Finding the share of In replaced by Sc at which GaIn3O6 (R3) has a given band gap

Find the share of In replaced by Sc for which the band gap of GaIn3O6 (R3) equals 4.35 eV, within 0.10 eV. The calculations use mBJ and run in VASP. The structures used here come from an earlier relaxation with PBEsol. The allowed settings are 0, 33.3, 66.7 and 100 %. We cannot run a calculation at any other setting.

Start with 66.7 %. The calculation returns 5.22 eV.

Too high. With one point we cannot tell which way to move. So we try 0 %. The result is 3.38 eV.

A linear estimate from the last two runs gives about 35 %. The nearest available setting is 33.3 %. There we get 4.33 eV.

This value is close enough to the target of 4.35 eV. The search stops here.

We now collect the runs in one table. They appear in the order in which they were made.

```
share replaced (%)  band gap (eV)
66.7                         5.22
0                            3.38
33.3                         4.33
```